The aim of this experiment is to find the strain along [0001] under uniaxial stress at which B2SbAs (R3m) has a band gap of 1.262 eV, with a tolerance of 0.007 eV. The runs use HSEsol in VASP 6.6.1. Lattice and atomic positions were taken from an earlier relaxation carried out with PBEsol. Within this protocol, a run can be made at each of -2, -1, 0, +1 and +2 %, and at no setting outside this list.

We begin at 0 %, which yields 1.236 eV. The result falls short of the target. With only one run the direction is unclear, so +1 % is tried as a second point and gives 1.196 eV. From the last two results a linear estimate of −0.6 % follows. The nearest available setting to this is −1 %, which gives 1.265 eV. With this the target of 1.262 eV is met within the tolerance, and the search is complete.